This memo reports a search among 10 crystals that contain boron for one with an elastic constant C11 of 385.7 GPa, to within 20.0 GPa. Candidates are calculated one after another with PBEsol using VASP 6.6.1. The table below lists the volume per atom of each candidate, taken from earlier calculations.

```
candidate         volume per atom (Å³)
B2AsP (P-4m2)                   12.551
HfTi3B8 (P6/mmm)                 8.760
GaBP2 (R3m)                     15.624
AlB2N3 (P3m1)                    7.374
InBAsN (P3m1)                   14.788
LuB2 (P6/mmm)                   10.915
Sr2BN2Cl (R-3m)                 20.245
MgTi3B8 (P6/mmm)                 8.590
ScB2 (P6/mmm)                    9.856
WB (WC type)                    11.292
```

For crystals that contain boron, earlier results link a larger volume per atom to a lower elastic constant C11 in most cases. The choice of candidates follows that trend. First up is InBAsN, at 224.1 GPa. Since the result falls short, WB is chosen for its smaller volume per atom of 11.292 Å³. Result: 398.3 GPa. This is the crystal the search was looking for, so it ends here.